Volume per atom of TiNiPt2Si4 (Pm) as a function of strain along [010] under uniaxial stress

At which strain along [010] under uniaxial stress does the volume per atom of TiNiPt2Si4 (Pm) come to 14.77 Å³, within a tolerance of 0.01 Å³? This is established through calculations with PET-OMat-S using UPET. Only the settings -2, -1, 0, +1 and +2 % are accessible to calculation.

The first run, at 0 %, gives 14.70 Å³.

The result so far is too low. The relation that stretching a crystal usually gives it more volume determines the side on which the search continues, and the calculation at +2 % yields 14.77 Å³.

The target is thereby reached within the tolerance, and the search closes after two runs.